In this example, the question is at which share of Ge replaced by C the mean nearest-neighbour distance of Ge5Sn3 (P-43m) reaches 2.57 Å, within 0.03 Å. To answer it, we run calculations with r2SCAN in GPAW 26.7.0. In this tutorial, the only settings we can run are 0, 20, 60, 80 and 100 %.

At 60 %, the first run comes out at 2.16 Å. Since the result is too low and a single run cannot show the direction, we try 100 % next, which gives 1.86 Å. Using a straight line through the two latest results, the estimate is about 5 %. The closest setting we can use is 0 %, and it yields 2.56 Å. That is within the tolerance of the target, so the search is finished.